Share of Hf replaced by Ti and the lattice parameter b of Zr3Hf3N4 (Cm): locating a target value

Find the share of Hf replaced by Ti for which the lattice parameter b of Zr3Hf3N4 (Cm) equals 3.2302 Å, within 0.0020 Å. The calculations use PW91 and run in SIESTA 5.4.2. Only the following settings can be computed: 0, 33.3, 66.7 and 100 %.

At 33.3 %, the first calculation gives 3.2269 Å. We are too low, but one run cannot show the way. The next run is at 0 %. It gives 3.2312 Å. This meets the target of 3.2302 Å within the tolerance. The search took two runs. Between the runs, interpolation puts the exact value of 3.2302 Å at about 7.7 %.